At which biaxial strain in the (100) plane does the mean nearest-neighbour distance of PtW (Pmma) come to 2.647 Å, within 0.005 Å? This is answered with LDA in VASP. The available runs are limited to -3, -2, -1 and 0 %.

The first setting is 0 %. It gives 2.717 Å. The result so far is too high. Since stretching a crystal usually moves its atoms apart, the next setting is -2 %. It gives 2.662 Å.

A straight line through the last two points crosses the target at about -2.5 %. The run at -3 %, the nearest setting, gives 2.635 Å. The best available setting is -3 %, with 2.635 Å. It is not within the tolerance of the target, 2.647 Å. The target falls between the results of the neighbouring settings -3 % and -2 %. Interpolating linearly between them gives about -2.6 %.